For Ta2WMoN4 (P3m1), the pressure yielding a lattice parameter a of 2.8652 Å to within 0.0010 Å is sought. PBEsol calculations with VASP are used for this purpose. The accessible settings were limited to 0, 2, 4 and 8 GPa, and no intermediate values were considered.

The first run, at 0 GPa, gives 2.8711 Å. The value obtained so far was too high. Since pressure usually shortens the lattice parameters, the search was moved to 2 GPa, where 2.8657 Å was obtained. With 2.8657 Å at 2 GPa, the target is reached. In total, two runs were required.